### Setting the volume per atom of SiS2 (CdI2 type) by strain along [11-20] under uniaxial stress

The volume per atom of SiS2 (CdI2 type) depends on the strain along [11-20] under uniaxial stress. Target: 18.59 Å³, tolerance 0.01 Å³. Each run is an rVV10 calculation in the unnamed code. The calculations cover -1, -0.5, 0, +0.5 and +1 %. No other settings are available.

At 0 %, the first calculation gives 18.66 Å³. The last result was too high. The next step follows because stretching a crystal usually gives it more volume. It is −1 %, which gives 18.55 Å³. A linear estimate puts the target near −0.64 %. The run at −0.5 %, the nearest available, gives 18.61 Å³. The search ends without a match. −1 % and −0.5 % are neighbours, and their results bracket 18.59 Å³. Both miss the tolerance. The closest is −0.5 % at 18.61 Å³. Linear interpolation puts the target near −0.67 %.